# Selecting from crystals that contain gallium by effective electron mass

There are 13 crystals that contain gallium to choose from. The aim is an effective electron mass of 0.130 mₑ, within 0.010 mₑ. Candidates are calculated one after the other with r2SCAN in GPAW. The geometries were not relaxed with the same method. They had been relaxed with PBE in advance.

The table below gives the band gap of each candidate, taken from earlier calculations.

\begin{tabular}{lrr}
\hline
candidate & structure & band gap (eV) \\
\hline
AlGa5As6 & Cm & 0.838 \\
Li2AlGaO4 & C222\_1 & 4.471 \\
Lu2GaInO6 & P-6m2 & 2.374 \\
GaInB2N4 & Pm & 2.184 \\
AlGaIn2N4 & Cm & 1.119 \\
YScGaN3 & P3m1 & 1.245 \\
AlGa2InO6 & P-3m1 & 2.562 \\
AlGa2In3As4P2 & C222 & 0.730 \\
Al3Ga2InP6 & P31m & 1.883 \\
Al2GaBAs4 & Pm & 0.701 \\
Ga3In3AsP5 & P3m1 & 0.481 \\
LiGaAsI & R3m & 1.058 \\
Ga5InP6 & Cm & 1.452 \\
\hline
\end{tabular}

Earlier results for crystals that contain gallium show a pattern. Those with a larger band gap mostly have a larger effective electron mass. This guides the choice of candidates. The search starts with Ga5InP6, which gives 0.168 mₑ. This is too high. The next candidate should have a smaller band gap. We take AlGaIn2N4, with a band gap of 1.119 eV. It gives 0.131 mₑ. This is the crystal we were looking for.